Search for the strain along [001] under uniaxial stress at which SiGeO4 (P2_1/c) reaches a given transverse strain

The search looks for the strain along [001] under uniaxial stress that brings the transverse strain of SiGeO4 (P2_1/c) to −0.41 % within 0.04 %, using rigid-ion Morse calculations in LAMMPS 22 Jul 2025. The available settings are -1.5, -0.75, +0.75 and +1.5 %. Runs at other settings are not possible.

The search starts at +0.75 % with a result of −0.21 %. The current value is too high. Since a crystal that is stretched in one direction usually shrinks across it, the next run uses +1.5 %, which gives −0.41 %. The run at +1.5 % gives −0.41 %, which meets the target of −0.41 %. The search took two runs.